The aim is the pressure that brings the Fermi velocity of Bi (P4/nmm) to 12.9 ×10⁵ m/s, within 0.1 ×10⁵ m/s. Calculations with PBE in Quantum ESPRESSO answer this. Calculations are available only at 0, 1.5, 3 and 4.5 GPa.

Starting at 3 GPa, the result is 13.4 ×10⁵ m/s. This exceeds the target, and a single point does not show which way to move. A run at 0 GPa gives 12.9 ×10⁵ m/s. The result matches the target of 12.9 ×10⁵ m/s within tolerance, and no further runs are needed.